# Finding the share of Ta replaced by Nb that sets the density of Ta2O5 (Cmmm)

At which share of Ta replaced by Nb does the density of Ta2O5 (Cmmm) reach 4.509 g/cm³, within 0.200 g/cm³? We answer this with PBEsol calculations in the unnamed code. We can only run the calculations at 0, 25, 50, 75 and 100 %.

We start at 75 %. The result is 5.346 g/cm³. The value is too high, but the direction is not yet known. A second run at 50 % gives 6.100 g/cm³.

The value moved the wrong way, so we try 100 % on the other side. The result is 4.590 g/cm³. The value is close enough. The search ends after three runs.